**Finding the biaxial strain in its plane that gives TiPdMoSe6 (single layer) a prescribed film height**

The film height of TiPdMoSe6 (single layer) is to be brought to 3.94 Å, with a tolerance of 0.01 Å, by varying the biaxial strain in its plane. All values are obtained from PBE calculations in VASP 6.6.1. Calculations can be carried out at the following settings only: -2.4, -1.2, 0, +1.2 and +2.4 %.

At 0 %, the calculation yields 3.89 Å.

The value falls short of the target, but one run does not show which way to go. A further run at −1.2 % is made, and 3.94 Å is obtained.

The required value, 3.94 Å, is reproduced within the tolerance, and the search is concluded.